Which of 10 crystals of space group F-43m has an effective hole mass of 2.9 mₑ, within 0.1 mₑ? The effective hole mass is calculated with PBEsol in Quantum ESPRESSO 7.5, one candidate at a time. Earlier calculations give the band gap of each candidate:

| candidate | band gap (eV) |
|---|---|
| MgZrTlIr | 0.67 |
| Li6PIO5 | 5.26 |
| InAlSb2 | 0.48 |
| HfTiSnPbO6 | 2.03 |
| SiGe5N8 | 1.91 |
| CsRbNiF6 | 1.76 |
| LiHfAlPd | 0.81 |
| BaCaZrTiO6 | 2.42 |
| LiTiAlPd | 0.87 |
| LiZrAlPd | 0.88 |

Guide: for crystals of space group F-43m, earlier results show a larger effective hole mass mostly where the band gap is larger.

1. The first run, for Li6PIO5, gives 3.1 mₑ.
2. Above the target, so a smaller band gap is needed: HfTiSnPbO6, at 2.03 eV, gives 0.4 mₑ.
3. The result is too low. BaCaZrTiO6, with the larger band gap of 2.42 eV, follows and gives 1.2 mₑ.

The search closes without a find. Between 2.42 eV and 5.26 eV, where the results and the guiding rule put the band gap of the wanted crystal, there is no untried candidate. Of all results, the one for Li6PIO5 came closest, at 3.1 mₑ.